Calculations with SevenNet-0, performed in SevenNet, are used to find the biaxial strain in the (0001) plane at which Ba3Ta2CdO9 (P-3m1) has a mean nearest-neighbour distance of 2.2117 Å, allowing a deviation of 0.0009 Å. Calculations are available only at the settings -0.75, 0, +0.75 and +1.5 %.

Starting at 0 %, the calculation produces 2.2009 Å.

The value so far is too low. Since stretching a crystal usually moves its atoms apart, the next run used +1.5 %, which gave 2.2116 Å.

This is close enough to the target of 2.2117 Å, and the search stops.